The 10 crystals of two elements are searched for a mean nearest-neighbour distance of 2.4672 Å, within 0.0300 Å, by calculating one candidate at a time with PET-MAD-S 1.6 in UPET. Each candidate's mean atomic mass is known beforehand and listed below.

```
candidate         mean atomic mass (u)
Si5C7 (Cm)                        18.7
BiF3 (Fm-3m)                      66.5
Zr3N4 (I-43d)                     47.1
PbC (WC type)                    109.6
WMo (R-3m)                       139.9
TaP (I4_1md)                     106.0
Zn3O4 (Fd-3m)                     37.2
HgSe (wurtzite)                  139.8
AlNi (CsCl type)                  42.8
Mo4C3 (Cmmm)                      60.0
```

The choice is guided by earlier results for crystals of two elements: where the mean atomic mass is higher, the mean nearest-neighbour distance is mostly larger as well.

1. First candidate: Zn3O4, giving 1.9742 Å.
2. Too low. Next is TaP, whose mean atomic mass is higher at 106.0 u, giving 2.5258 Å.
3. Too high, hence a lower mean atomic mass. BiF3, at 66.5 u, gives 2.4715 Å.

The value falls inside the tolerance, so the search stops with this crystal.